**The pressure required for a given volume per atom of Ti3WSi4 (Pm)**

This entry determines the pressure at which Ti3WSi4 (Pm) attains a volume per atom of 14.229 Å³, within a tolerance of 0.030 Å³. The calculations use PBE and were run in Quantum ESPRESSO 7.5. It should be understood that results can be obtained solely at 0, 2.5, 5 and 7.5 GPa.

The first run, at 0 GPa, gives 14.649 Å³. The next run uses 5 GPa and gives 14.237 Å³. This setting was chosen because the value so far was too high, and pressure lowers the volume per atom. This value lies within the tolerance, so no further runs are needed.